**Finding a chosen density of states near the Fermi level in one of the films that contain niobium**

The task is to find a crystal with a density of states near the Fermi level of 0.40 states/eV per atom, within 0.03 states/eV per atom, among 13 films that contain niobium. Calculations run one by one with PBEsol in GPAW.

Known mean nearest-neighbour distances from earlier calculations, listed by candidate:

```
candidate        crystal structure                     film  mean nearest-neighbour distance (Å)
NbGa3(100)                  I4/mmm                    3.8 Å                                2.586
NbW2(10-10)                  P-3m1                   11.7 Å                                2.640
NbVC(010)                   P2_1/m                    7.5 Å                                2.021
NbW2Mo4(0001)                    –  13 Å, Nb at the surface                                2.633
Ta2NbW3Si3(010)                  –   9 Å, Nb at the surface                                2.533
NbMo(110)                CsCl type                    6.8 Å                                2.721
TaNbC2(11-20)                P-6m2                    7.6 Å                                2.129
HfNb2MoC4(010)                C2/m                    4.7 Å                                2.127
TiNbSi2(010)                  Cmmm                    4.5 Å                                2.570
Ta2Nb3WC6(100)                C2/m                   14.1 Å                                2.161
Ta5Nb9W6(110)                    –   12 Å, W at the surface                                2.709
NbS(11-20)                 WC type                    6.5 Å                                2.443
TiNbCu4(110)                  Amm2                    5.7 Å                                2.499
```

Earlier results for films that contain niobium show a trend. Those with a larger mean nearest-neighbour distance mostly have a higher density of states near the Fermi level. This guides the choice of the next candidate.

First: TiNbSi2(010). Result: 0.63 states/eV per atom. That is too high. Next comes a crystal with a smaller mean nearest-neighbour distance: NbS(11-20), at 2.443 Å. It gives 0.66 states/eV per atom. The rule of thumb fails for NbS(11-20). Other factors besides the mean nearest-neighbour distance matter. The search continues. To bring the result down toward the target, we choose a smaller mean nearest-neighbour distance: Ta2Nb3WC6(100) with 2.161 Å, giving 0.39 states/eV per atom. This is the crystal that was looked for. The search ends here.